Fe (fcc): density controlled by strain along [111] under uniaxial stress

The question is which strain along [111] under uniaxial stress gives Fe (fcc) a density of 8.908 g/cm³, allowing 0.010 g/cm³. It is settled by PET-OMat-S calculations in UPET. Of all possible settings, only 0, +0.5, +1 and +1.5 % are covered by calculations.

The first run, at 0 %, gives 8.977 g/cm³. Given that stretching a crystal usually lowers its density, and that the present result is too high, the search continues with +1 %. The value there is 8.792 g/cm³. The last two runs, joined by a straight line, point to roughly +0.37 %. +0.5 % is the closest setting available and yields 8.902 g/cm³. +0.5 % is the answer: it gives 8.902 g/cm³, close enough to 8.908 g/cm³, after three runs.